## Screening of point defects in crystals that contain platinum for a target substitution energy

Among 16 point defects in crystals that contain platinum, a crystal with a substitution energy of 4.84 eV within 0.10 eV is sought. The substitution energy is calculated for one candidate at a time, with PBEsol in GPAW.

For each candidate, the distance to the site's neighbours has been obtained in earlier calculations. The values are as follows.

```
candidate    crystal structure                            defect  mean distance to neighbours (Å)
Al4CuPt                   I422        Sn-doped, cell of 24 atoms                            3.046
PtTeS                     P3m1        Bi-doped, cell of 27 atoms                            2.733
Cs2PtC2                  P-3m1        Au-doped, cell of 30 atoms                            1.989
Ti4Pt4SiGe3               Amm2        Sc-doped, cell of 24 atoms                            2.618
PdPtS2                    Pmm2        Bi-doped, cell of 32 atoms                            2.666
LaPtSb            half-Heusler        Sn-doped, cell of 24 atoms                            2.909
Al3Pt2                   P-3m1        Ga-doped, cell of 45 atoms                            2.589
Al4CoPtRu2              P4/mmm        Fe-doped, cell of 32 atoms                            2.510
Cs2PtH6                  Fm-3m        Sb-doped, cell of 36 atoms                            1.919
PtSn                 NiAs type        Au-doped, cell of 32 atoms                            2.788
Ga2Pt             antifluorite        Si-doped, cell of 24 atoms                            2.473
PtRu2                      R32        Pd-doped, cell of 24 atoms                            2.723
Cu3Pt               Cu3Au type        Ag-doped, cell of 32 atoms                            2.659
Li2PtH4                 I4/mmm        Ag-doped, cell of 28 atoms                            1.689
PtSeS                        –  P-doped, sheet, cell of 36 atoms                            2.308
Nb3Pt                    Pm-3n        Ta-doped, cell of 32 atoms                            2.979
```

A trend is known from earlier results for point defects in crystals that contain platinum: a larger distance to the site's neighbours mostly goes with a lower substitution energy. It is applied here to guide the choice. The first candidate is Bi-doped PdPtS2, with a calculated substitution energy of 0.67 eV. With the result too low, Sb-doped Cs2PtH6 is calculated next, as its distance to the site's neighbours of 1.919 Å is smaller. The value obtained is 4.79 eV. The target of 4.84 eV is met, so this is the crystal that was looked for.